The question is at which share of Mo replaced by W the density of MoSn2 (P6_222) reaches 10.2 g/cm³, within 0.1 g/cm³. We answer it with r2SCAN calculations in VASP 6.6.1. Only 0, 33.3, 66.7 and 100 % are possible settings for a run here.

The first run, at 66.7 %, gives 11.1 g/cm³.

That is too high. One run does not tell us which way to go, so we try 33.3 % next and get 10.3 g/cm³.

That is within the tolerance, so the search stops here.